We looked for the biaxial strain in the (100) plane that brings the in-plane stress of TiTaO4 (Pmn2_1) to -7.03 GPa (tolerance 0.70 GPa), calculating with PBE in VASP 6.6.1. The settings open to us are limited to -2, -1, +1 and +2 %.

At +1 % the result is 3.19 GPa. The value so far is too high. Since more stretching needs more tensile stress, the next run uses -1 %, which gives -3.38 GPa. Linearly, the target should lie near -2.1 %. The closest setting available is -2 %, and it gives -6.89 GPa. That is within the tolerance of the target, so the search stops here.

The runs described above are listed below in the order in which they were carried out.

```
strain (%)  in-plane stress (GPa)
1                            3.19
-1                          -3.38
-2                          -6.89
```